We have 9 crystals that contain gallium and want the one whose minimum direct gap is 2.46 eV, give or take 0.07 eV. Each candidate is calculated separately with PBE in VASP.

Previous calculations have already provided the mean nearest-neighbour distance of all candidates, as shown here:

```
candidate     structure  mean nearest-neighbour distance (Å)
Ga2InN3           I-4m2                                2.015
Ga2O3             P-3m1                                1.969
YGa2InN4             Cm                                2.114
GaB4P5               Cm                                2.009
Al2GaInCd2O8         Pm                                1.987
Y2Sc3GaN6            Cm                                2.228
GaInAg2S4           I-4                                2.405
Al6GaAs6N          Imm2                                2.376
Ga2Ge2O7           C2/c                                1.779
```

Earlier results for crystals that contain gallium show that those with a larger mean nearest-neighbour distance mostly have a smaller minimum direct gap. That is a useful guide when choosing the next candidate.

I started with Ga2InN3, which gives 0.54 eV. To bring the value up, the next candidate needs a smaller mean nearest-neighbour distance. That is Ga2O3, with 1.969 Å, which gives 2.45 eV. So this crystal is the one, found after two runs.